**Adjustment of pressure for a prescribed mean nearest-neighbour distance of TaRuS4 (P2_1/c)**

Calculations with PBE in Quantum ESPRESSO 7.5 were used to determine the pressure at which the mean nearest-neighbour distance of TaRuS4 (P2_1/c) reaches 2.360 Å, within 0.003 Å. No settings other than 0, 5, 10 and 15 GPa were considered in the calculations.

The first run, at 0 GPa, gives 2.385 Å.

The next run used 5 GPa, which gave 2.360 Å. This setting was chosen on the side indicated by physics, since pressure usually brings the atoms closer together and the preceding value was too high. The deviation from the target is within the tolerance. The search was therefore closed.